Target: a density of 5.1 g/cm³, within 0.1 g/cm³, from a pool of 15 crystals of space group I-4m2. Each run covers one candidate, using AM05 in VASP.

The table below lists the mean atomic mass of each candidate, which is already known.

```
candidate,mean atomic mass (u)
InB2PN2,32.57
AlGa2As3,65.20
Ga2InAs3,79.84
HfGeO4,52.52
Al2InAs3,65.59
GeBi2Te4,143.00
PbBi2Te4,162.22
SnBi2Te4,149.58
TiWMo2Si8,54.02
NbWMo2Si8,57.78
InGeBiTe4,129.55
Ga2CuPS2,49.68
LaTaO4,63.98
SiPb,117.64
BaMgIn3,101.22
```

The choice is guided by earlier results for crystals of space group I-4m2: where the mean atomic mass is higher, the density is mostly higher as well.

1. First up is HfGeO4: 7.1 g/cm³.
2. With the result too high, we turn to InB2PN2, which has a lower mean atomic mass (32.57 u). Result: 5.1 g/cm³.

With this result, the crystal that was looked for is found after two runs.